Pressure needed to reach a target lattice parameter a in AlNiCu (Imma)

We look for the pressure at which the lattice parameter a of AlNiCu (Imma) equals 4.5146 Å, allowing a tolerance of 0.0020 Å. The answer comes from calculations with HSEsol in the unnamed plane-wave code. The data set covers the settings 0, 1.5, 3, 4.5 and 6 GPa and no others.

We begin at 1.5 GPa, where the calculation gives 4.5272 Å.

Because pressure usually shortens the lattice parameters, a result that is too high tells us which side to search on. The next run uses 3 GPa and gives 4.5150 Å. This is close enough to 4.5146 Å to stop, after two runs in total.